For ScAl2 (cubic Laves), we ask which pressure gives a volume per atom of 18.14 Å³, with a tolerance of 0.07 Å³, and answer it with PBE runs in GPAW. Runs can be performed at 0, 3, 6 and 9 GPa, but not at any intermediate setting.

We start at 6 GPa, which gives 17.12 Å³. The result so far is too low. Since pressure lowers the volume per atom, we move to 0 GPa, which gives 18.18 Å³. This matches the target of 18.14 Å³ within the tolerance, so the search ends.